### Screening point defects in crystals that contain arsenic for a target change in volume per atom

Which of these 16 point defects in crystals that contain arsenic has a change in volume per atom of 4.52 %, within 0.10 %? The change in volume per atom is calculated with PBEsol in the unnamed code, one candidate at a time. The distance to the site's neighbours of every candidate is already known from earlier calculations:

```
candidate     crystal structure                                                                 defect  mean distance to neighbours (Å)
Al2GaIn2As5                 R3m                                             Pb-doped, cell of 30 atoms                            2.735
LaAs                  rock salt                                                                 25% Sn                            3.100
GaIn7Sb7As                   Cm                                             Se-doped, cell of 32 atoms                            2.788
GaAs                zinc blende                                             Te-doped, cell of 54 atoms                            2.759
Mg2AsI                     P3m1  Au-doped, −0.75% biaxial strain in the (0001) plane, cell of 36 atoms                            2.523
ZnInAsTe                    R3m                                             Cl-doped, cell of 28 atoms                            2.732
CuGe2As3                     Cc                                             Al-doped, cell of 36 atoms                            2.455
MgGeAs2                   I-42d                                             Ni-doped, cell of 32 atoms                            2.259
Ga6InSb5As2                 R3m                                                                  5% Se                            2.600
BaCu4As2                   R-3m                                             Sn-doped, cell of 28 atoms                            2.642
Al4In3As7                   R3m                                              P-doped, cell of 42 atoms                            2.427
In3AsP2                    Imm2                                                               11.1% Si                            2.552
La2Zn2SbAsO2               P4mm                                                               12.5% Ga                            2.817
YAlAsP                     Pmm2                                                                 10% Si                            2.332
Ga3In4AsP6                   Cm                                             Se-doped, cell of 28 atoms                            2.640
AlGa3SbAsP2                Aem2                                             Hg-doped, cell of 32 atoms                            2.530
```

Since earlier results for point defects in crystals that contain arsenic show a larger distance to the site's neighbours mostly going with a larger change in volume per atom, the search follows that pattern when choosing candidates.

First up is La2Zn2SbAsO2 with 12.5% Ga. Its change in volume per atom comes out at 0.53 %. Since that is too low, we pick LaAs with 25% Sn, whose distance to the site's neighbours is larger at 3.100 Å. Its result is 4.48 %. That matches the target of 4.52 %, so the search ends here.